### Finding the biaxial strain in the (001) plane at which Cu3Ag3Sn2 (Pm) reaches a target density

We sought the biaxial strain in the (001) plane at which the density of Cu3Ag3Sn2 (Pm) reaches 9.854 g/cm³, within 0.010 g/cm³, using PBEsol calculations in VASP. Runs can be carried out only at -3, -1.5, 0, +1.5 and +3 %, with no intermediate settings.

The first run, at -1.5 %, gives 9.830 g/cm³.
So far the value is too low. It is known that stretching a crystal usually lowers its density, and the search therefore continues with -3 %, for which we obtain 9.856 g/cm³.
Since this is within the tolerance, the search is complete after two runs.
Interpolated between the runs, the setting giving precisely 9.854 g/cm³ lies at about -2.88 %.